The question is which biaxial strain in the (001) plane gives PaIr3 (Cu3Au type) a strain normal to the plane of −1.11 %, allowing a deviation of 0.20 %. I answer it with the unnamed code, at the PBEsol level. Only the settings -2.4, -1.2, +1.2 and +2.4 % are open to calculation.

The first run, at −2.4 %, gives 2.18 %. The value so far is too high. Since a crystal that is stretched in a plane usually gets thinner across it, I move to +1.2 %, which gives −1.06 %. With this value inside the tolerance, the search is complete after two runs.